Here the search runs over 10 crystals of space group R32 that contain oxygen: the aim is a density of 2.69 g/cm³, within 0.20 g/cm³, and each candidate is calculated on its own with PET-OMAD-S in UPET 0.3.1.

For every candidate, the mean atomic mass is known in advance:

| candidate | mean atomic mass (u) |
|---|---|
| BaHfAl2O6 | 46.6 |
| ZnSnO3 | 46.4 |
| ScAlO3 | 24.0 |
| ScGaO3 | 32.5 |
| GaInO3 | 46.5 |
| BaAl2PbO6 | 49.4 |
| SiO2 | 20.0 |
| HgPbO3 | 91.2 |
| ScInO3 | 41.6 |
| CO2 | 14.7 |

Looking at earlier results for crystals of space group R32 that contain oxygen, a higher mean atomic mass generally comes with a higher density. This trend, limited to crystals of space group R32 that contain oxygen, shapes the search.

The first candidate is BaAl2PbO6, with a density of 7.31 g/cm³. Since the value is above the target, a crystal with a lower mean atomic mass comes next. CO2, whose mean atomic mass is 14.7 u, yields 2.66 g/cm³. This is the crystal being sought, so the search ends here.